The ionisation energy of GaAlP2 (P3m1) should come to 6.15 eV, within 0.01 eV. I search over the thickness of a film with (11-20) faces, with HSE06@PBE in GPAW 26.7.0. Before computing the values, I relaxed the structures with LDA. I have no settings other than 5.7, 7.6, 9.6 and 11.5 Å to work with.

Starting point 11.5 Å. Result: 6.00 eV.

Since the first run sat at an extreme setting and gave too low a value, only one direction is left to search. The next run used 7.6 Å. It gave 6.15 eV.

This result is within the tolerance, so no further runs are needed.